How the strain along [010] under uniaxial stress is chosen to give Al8Mo3 (C2/m) a wanted volume per atom

A value of the strain along [010] under uniaxial stress is looked for at which the volume per atom of Al8Mo3 (C2/m) lies within 0.01 Å³ of 14.72 Å³. The calculations are done in the unnamed plane-wave code with PBEsol. For this question, the settings at which runs can be carried out are -3, -2, -1 and 0 %, and no others.

The first run is made at 0 %, and a value of 14.84 Å³ is obtained.

So far the result is too high. It is known that stretching a crystal usually gives it more volume. Accordingly, −2 % is tried next, and 14.72 Å³ is obtained.

The difference from the target, 14.72 Å³, is now within the tolerance, so the search can be ended.